SiS2 (CdI2 type): finding the shear strain between [0001] and [11-20] that gives the wanted band gap

Question: at which shear strain between [0001] and [11-20] does the band gap of SiS2 (CdI2 type) reach 1.68 eV, within 0.01 eV? Calculations with r2SCAN+D3(BJ) in VASP are used to find out. We can set up runs at 0, +2.25, +4.5 and +6.75 % and at no other setting.

Beginning with 0 %, the value comes out at 1.73 eV. First run used the outermost setting, and the value was too high. That leaves settings on one side only. Next: +2.25 %, which gives 1.71 eV. Moving further in the same direction, to +4.5 %, gives 1.68 eV. This meets the target of 1.68 eV. Search ends.